Si3N4 (P6_3/m): adjusting the share of Si replaced by Sn to obtain a set lattice parameter a

The aim of this part was to find the share of Si replaced by Sn at which the lattice parameter a of Si3N4 (P6_3/m) reached 8.833 Å, within 0.060 Å. To answer this, calculations were run with PET-MAD-S 1.6 in UPET. Runs were possible only at the settings 0, 16.7, 66.7, 83.3 and 100 %, so the calculations were limited to these values.

The first run, at 66.7 %, gave 8.535 Å. The value was below the target. Since one run could not show the direction, a second run was made at 16.7 %, which gave 7.781 Å.

A straight line through the last two runs reached the target at about 86 %. The nearest available setting was 83.3 %, which gave 8.602 Å. The change went the right way but fell short of the target, so I went further, to 100 %. It gave 8.869 Å. The result was within the tolerance, and the search ended here after four runs.